**Band gap of crystals that contain gallium: selection of a candidate**

This section searches 12 crystals that contain gallium for a band gap of 1.099 eV, with a tolerance of 0.070 eV. The band gap of each candidate is computed in turn with Quantum ESPRESSO 7.5 at the PBEsol level. The following table gives the formation energy of every candidate. These values come from earlier calculations.

| candidate | structure | formation energy (eV/atom) |
|---|---|---|
| Zn2GaAgS4 | Aem2 | -0.649 |
| V4GaS8 | F-43m | -1.019 |
| Sr2VGaO6 | Fm-3m | -2.646 |
| GaHO2 | R-3m | -0.802 |
| AlGa3As3N | Pm | -0.302 |
| ScAlGa3InN6 | Cm | -0.780 |
| GaIn2AsP2 | I-4m2 | -0.237 |
| Sc4Ga3N7 | Cm | -1.227 |
| Al2GaIn3As3N3 | Cm | -0.220 |
| AlGaIn2Sb4 | P3m1 | -0.069 |
| ScGaN2 | Pmc2_1 | -1.159 |
| Ga3As2P | P6_3mc | -0.322 |

For crystals that contain gallium, earlier results indicate that the band gap is mostly smaller when the formation energy is higher. This rule guided the next choice.

Sr2VGaO6 is calculated first. Its band gap is 1.504 eV.

The result is too high, so a crystal with a higher formation energy is chosen next: ScGaN2, with -1.159 eV/atom. It gives 2.465 eV.

Contrary to the rule of thumb, ScGaN2 gives a value further from the target, so formation energy is not the only factor. Since the value is too high, the next candidate should have a higher formation energy. Al2GaIn3As3N3 (-0.220 eV/atom) is chosen and gives 0.000 eV.

A straight line through the last two results puts the target at a formation energy of about -0.639 eV/atom. Of the crystals left, Zn2GaAgS4 comes nearest, at -0.649 eV/atom, and gives 0.692 eV.

From the last two results, a linear estimate gives roughly -0.901 eV/atom for the formation energy. The candidate left that comes nearest is GaHO2 (-0.802 eV/atom). It gives 1.130 eV.

This is the crystal being searched for, and the search ends after five runs.